**Search over share of Se replaced by S for a specified mean nearest-neighbour distance of ThSe3 (P2_1/m)**

The question is at which share of Se replaced by S the mean nearest-neighbour distance of ThSe3 (P2_1/m) reaches 2.678 Å, within 0.010 Å. Calculations with rVV10 in the unnamed plane-wave code are used to answer it. It should be recorded that runs were possible at 0, 33.3, 50, 83.3 and 100 % and at no other settings.

Starting at 83.3 %, the calculation yielded 2.542 Å. As the value is too low and the direction is not yet known, a second point was calculated at 33.3 %. The result was 2.646 Å.

The change was in the right direction but insufficient, so the setting was moved further, to 0 %. It gave 2.718 Å. The target of 2.678 Å is bracketed by the results for 0 % and 33.3 %, which are neighbours among the available settings. Both miss the tolerance, so no setting is accepted. The result for 33.3 % is the closest, at 2.646 Å. By linear interpolation the target would be reached at about 18 %.